At which strain along [001] under uniaxial stress does the uniaxial stress of Si2Ge3Sn (Imm2) reach −0.47 GPa, within 0.10 GPa? Calculations with r2SCAN in VASP answer this. The data set covers -1, -0.5, +0.5 and +1 % and no other settings.

At −1 %, the first run gives −1.00 GPa. The value so far is too low. Since more stretching needs more tensile stress, the next run uses −0.5 %. It gives −0.51 GPa. This matches the target of −0.47 GPa within the tolerance. The search stops after two runs.